Among 14 crystals of space group I-4m2, the search looks for one with a refractive index of 1.9, within 0.1. Each candidate is calculated separately with r2SCAN in the unnamed plane-wave code. Earlier calculations provide the band gap for the candidates as follows.

| candidate | band gap (eV) |
|---|---|
| Ga3As2P | 1.4 |
| TiGeO4 | 2.8 |
| Ti2SiGeO8 | 3.1 |
| AlGa2P3 | 1.9 |
| AlGa2N3 | 2.9 |
| ZrTiO4 | 2.6 |
| Th2SiGeO8 | 5.1 |
| TiSnO4 | 2.8 |
| AlGa4N5 | 2.6 |
| Ga2InP3 | 1.6 |
| TiSiO4 | 2.4 |
| Al3As2P | 1.8 |
| MgCd2Se2S | 1.8 |
| Al3SbAs2 | 1.5 |

Earlier results for crystals of space group I-4m2 show that those with a larger band gap mostly have a lower refractive index. The search uses this to choose the next candidate.

For TiSiO4, the first candidate, the result is 2.1. Too high. The next candidate, TiGeO4, has a larger band gap of 2.8 eV and gives 2.2. Contrary to the rule of thumb, TiGeO4 lies further from the target, which shows that band gap alone does not decide. The search goes on. To lower the result, the search moves to a larger band gap, choosing Ti2SiGeO8 (3.1 eV). Its result is 2.3. The rule of thumb fails for Ti2SiGeO8, whose result is further from the target. Other factors besides band gap play a part, and the search continues. With the value too high, Th2SiGeO8 follows, with a larger band gap of 5.1 eV. It yields 1.9. The result is close enough to the target, and the search stops at this crystal.